There are 8 crystals that contain iodine to choose from, and the target is a formation energy of -1.25 eV/atom, within 0.04 eV/atom. Each candidate gets its own r2SCAN+D3(BJ)-ATM calculation in the unnamed plane-wave code. The table below lists the mean nearest-neighbour distance of each candidate, taken from earlier calculations.

<table>
<tr><th>candidate</th><th>structure</th><th>mean nearest-neighbour distance (Å)</th></tr>
<tr><td>Cs4GeSnI11Cl</td><td>Cm</td><td>3.035</td></tr>
<tr><td>Cs4GeSnICl11</td><td>Cm</td><td>2.683</td></tr>
<tr><td>TeH2C6S2I2</td><td>P-1</td><td>1.517</td></tr>
<tr><td>SbI3Cl8</td><td>P-1</td><td>2.427</td></tr>
<tr><td>ZnH10C10I4N2</td><td>P2_1/c</td><td>1.375</td></tr>
<tr><td>Cs4GeSnI12</td><td>R-3m</td><td>3.105</td></tr>
<tr><td>AlGaI6O18</td><td>P3</td><td>1.824</td></tr>
<tr><td>SrHgPI</td><td>Pmm2</td><td>2.821</td></tr>
</table>

A useful pattern holds for crystals that contain iodine in earlier results: a larger mean nearest-neighbour distance mostly comes with a lower formation energy. The first candidate is SbI3Cl8, and its formation energy comes out as -0.67 eV/atom. Too high, then. Next is Cs4GeSnI11Cl, whose mean nearest-neighbour distance of 3.035 Å is larger, and it yields -1.28 eV/atom. That matches the target of -1.25 eV/atom, so this crystal is the one sought.